Finding the strain along [110] under uniaxial stress that gives ZrAg (P4/nmm) the wanted volume per atom

For ZrAg (P4/nmm), we search for the strain along [110] under uniaxial stress that gives a volume per atom of 20.060 Å³, with a tolerance of 0.020 Å³. The calculations use r2SCAN in the unnamed code. Calculations are limited to this set: 0, +1.2, +2.4 and +3.6 %.

Starting at 0 %, we obtain 20.002 Å³. It helps to remember that stretching a crystal usually gives it more volume. Our value is too low, so +1.2 % is the next setting on the right side, and it gives 20.101 Å³. No available setting hits the target. The settings 0 % and +1.2 % are neighbours, and 20.060 Å³ falls between their results without either coming close enough. The best we have is +1.2 %, which gives 20.101 Å³. Interpolating linearly between them, the target would be reached at about +0.7 %.